# Setting the biaxial strain in the (001) plane to match a wanted volume per atom for Pt (fcc)

We want to find the biaxial strain in the (001) plane at which Pt (fcc) has a volume per atom of 15.43 Å³, give or take 0.01 Å³. The runs use rev-vdW-DF2 in CP2K. The set of settings that can be run is fixed to -1.5, -1, -0.5 and 0 %.

To begin, we calculate at 0 %. The result is 15.47 Å³. We know that stretching a crystal usually gives it more volume. With the current value too high, the workflow steps to -0.5 % and obtains 15.43 Å³. The result falls within the tolerance, which completes the search.